### Looking through crystals of space group R3m for a wanted formation energy

Candidates: 10 crystals of space group R3m. Wanted: a formation energy of -1.2593 eV/atom, allowing 0.0400 eV/atom. Each is calculated in turn with LDA in CP2K 2026.2.

The table gives the mean atomic mass of every candidate, already known before the search.

| candidate | mean atomic mass (u) |
|---|---|
| CaZnSeS | 54.1 |
| Y2MgP2Br2 | 60.6 |
| HgPb3Se4 | 142.3 |
| ZnGePbS4 | 67.6 |
| MgCd2HgO4 | 64.2 |
| GaGe2BiTe5 | 118.0 |
| Al3Ga4As7 | 63.2 |
| Al2TeSe2 | 67.9 |
| Al2In5As5P2 | 76.0 |
| Cd2SnPb2S5 | 91.8 |

For crystals of space group R3m, a higher mean atomic mass has mostly gone with a higher formation energy in earlier results. This guides the choice here.

1. Started with Al3Ga4As7. Its formation energy comes out at -0.4008 eV/atom.
2. Going to a lower mean atomic mass because the value is too high: CaZnSeS, mean atomic mass 54.1 u, result -1.2761 eV/atom.

This is the crystal sought (target -1.2593 eV/atom). Search stopped after two runs.